**Finding the thickness of a film with (010) faces that gives a target ionisation energy for Ga2In2As3P (Cm)**

Target: ionisation energy of Ga2In2As3P (Cm) equal to 5.057 eV within 0.002 eV, varying thickness of a film with (010) faces. Method PBEsol, code Quantum ESPRESSO. Only 4.1, 6.2, 8.2 and 10.3 Å can be run, and nothing in between.

I began at 6.2 Å and got 5.063 eV. Too high. With a single point the direction is unknown, so a second run at 10.3 Å: 4.974 eV. Since 6.2 Å and 10.3 Å bracket the target, I ran 8.2 Å in between. Result: 5.057 eV. That is close enough to 5.057 eV to be within the tolerance, so no further runs are needed.